This page tracks a search: what biaxial strain in the (0001) plane brings the mean nearest-neighbour distance of SrHfZn6Ge3 (P-6) to 2.616 Å, to within 0.002 Å? The calculations use PBEsol in VASP. We pick the answer from -0.8, 0, +0.8 and +1.6 %, because those are the only settings we can run.

We begin with 0 %, which gives 2.605 Å. The current value is too low. Physics tells us that stretching a crystal usually moves its atoms apart. On that basis we pick +0.8 % next and get 2.617 Å. This lies within the tolerance, so the search stops here after two runs. Interpolation between the runs places an exact 2.616 Å at roughly +0.733 %.